Which of 9 crystals that contain tantalum has a formation energy of -2.979 eV/atom, within 0.090 eV/atom? To find out, we calculate the formation energy with SCAN in VASP, one candidate at a time. Earlier calculations already give the volume per atom of each candidate, as listed below.

```
candidate                  volume per atom (Å³)
TaNbC (P3m1)                              13.81
Ta3Au (Pm-3n)                             17.17
TaNbC2 (P4/mmm)                           11.08
TaCuIr2 (P4/mmm)                          13.93
LiTaO3 (R3c)                              10.46
ZrTiTa2N4 (Pmm2)                          10.64
TaZnO3 (cubic perovskite)                 12.33
ZrTaSi (P4/nmm)                           17.96
NaLiTaNbO6 (R3)                           11.37
```

Earlier results for crystals that contain tantalum offer a useful guide: those with a larger volume per atom mostly have a higher formation energy as well.

The first candidate is TaNbC, with a formation energy of -0.615 eV/atom. The result is above the target, so we turn to a crystal with a smaller volume per atom, namely LiTaO3 (10.46 Å³), which gives -2.974 eV/atom. That settles it: this crystal is the one we were after.